## Screening crystals that contain sulfur by minimum direct gap

Using CP2K 2026.2 with rev-vdW-DF2, the minimum direct gap is calculated for one candidate at a time, to find which of 12 crystals that contain sulfur has a value of 0.81 eV, within 0.04 eV. For each candidate, the volume per atom has been calculated before, and the values are given in the table below.

```
candidate  structure  volume per atom (Å³)
MoTeS            R3m                  21.6
Hf5Se7S3          Cm                  23.9
Cd2SeS         P-4m2                  27.7
KNbS2       P6_3/mmc                  20.1
Mo4Se5S3        P3m1                  19.9
W2SeS3          P3m1                  18.8
Sb2S3           R-3m                  24.6
WMo3S8          Pmm2                  18.1
OsAsS         P2_1/c                  16.7
Sn2SeS        Pmn2_1                  27.3
MoSeS            R3m                  19.4
MoSeS             Pm                  19.6
```

Earlier results for crystals that contain sulfur show that those with a larger volume per atom mostly have a lower value of the minimum direct gap. This was used to guide the choice of candidates.

The search starts with MoSeS (R3m), which gives 1.59 eV.

The value is too high. The next choice is therefore Sn2SeS, which has a larger volume per atom of 27.3 Å³, and its result is 0.93 eV.

This is too high, so the next candidate has a larger volume per atom: Cd2SeS, with 27.7 Å³. It gives 0.57 eV.

Since no untried candidate has a volume per atom between 27.3 Å³ and 27.7 Å³, which is where the results and the search rule place the wanted crystal, the search ends without a result. Sn2SeS came closest, with 0.93 eV.